# How the pressure can be chosen to give Y2Al5BN8 (P3m1) a set band gap

Using PBE in ABINIT, we search for the pressure at which the band gap of Y2Al5BN8 (P3m1) equals 1.62 eV to within 0.01 eV. The only settings at which we can run the calculation are 0, 3, 6 and 9 GPa.

At 3 GPa, the first calculation gives a value of 1.59 eV.

This is too low, and a single run does not tell us which way to move, so we make a second run at 6 GPa. It gives 1.63 eV.

The result therefore lies close enough to the target of 1.62 eV, and we stop after two runs.